The question is at which share of Se replaced by Te the mean nearest-neighbour distance of HfSnSe2S2 (P3m1) comes to 2.6169 Å to within 0.0020 Å. It is answered by calculations with PBE+D3(BJ) in the unnamed plane-wave code. The available settings are limited to 0, 16.7, 66.7, 83.3 and 100 %, and each run uses one of these.

Starting at 66.7 %, the calculation yields 2.6590 Å. The result lies above the target. A single run cannot indicate the direction of change, so a second is made at 100 %, returning 2.6917 Å. The last two runs, joined by a straight line, place the target at about 24 %. At 16.7 %, the nearest setting available, the result is 2.6162 Å. The value is within the tolerance, which ends the search after three runs.

The following table lists the runs in full, in the order in which they were done.

| share replaced (%) | mean nearest-neighbour distance (Å) |
|---|---|
| 66.7 | 2.6590 |
| 100 | 2.6917 |
| 16.7 | 2.6162 |